Which of 12 crystals of four elements has an elastic constant C13 of 19.3 GPa, to within 4.0 GPa? We calculate the elastic constant C13 for one candidate at a time, using MACE-MPA-0 in MACE.

For each candidate, the mean nearest-neighbour distance has been calculated before, and we gather these values in the table below.

```
candidate            mean nearest-neighbour distance (Å)
Pd2IrRuGe2 (P4/nmm)                               2.4467
CdSnTeS (R3m)                                     2.8934
SiGeSn2O8 (I-4)                                   1.7962
Sc6ZnInC2 (P4/mmm)                                2.4361
Ti2V2WC5 (R-3m)                                   2.1207
Al7Co2Ni2Cu4 (P3m1)                               2.4290
LaYRu6B4 (P6/mmm)                                 2.3440
TaAlSiC (R3m)                                     2.2303
MgCd2Ag4Sn (R-3m)                                 2.8863
Zn5TeSe2S2 (R3m)                                  2.4371
Mn6Hg2CN (P4/mmm)                                 2.1682
Al3NiCuRu (P3m1)                                  2.5326
```

For crystals of four elements, earlier results indicate that mean nearest-neighbour distance and elastic constant C13 mostly run against each other. A larger mean nearest-neighbour distance tends to mean a smaller value of elastic constant C13, and we let this steer the search.

We start with SiGeSn2O8, for which the calculation gives 131.9 GPa.

We are above the target and therefore move to a larger mean nearest-neighbour distance. For Al7Co2Ni2Cu4, at 2.4290 Å, we find 65.5 GPa.

Joining the last two results by a straight line, we expect the target near a mean nearest-neighbour distance of 2.8693 Å. The closest remaining candidate is MgCd2Ag4Sn, at 2.8863 Å, which yields 40.3 GPa.

The value lies above the target, so the next candidate should have a larger mean nearest-neighbour distance. We take CdSnTeS, with 2.8934 Å, and obtain 21.1 GPa.

This crystal is therefore the one we were looking for.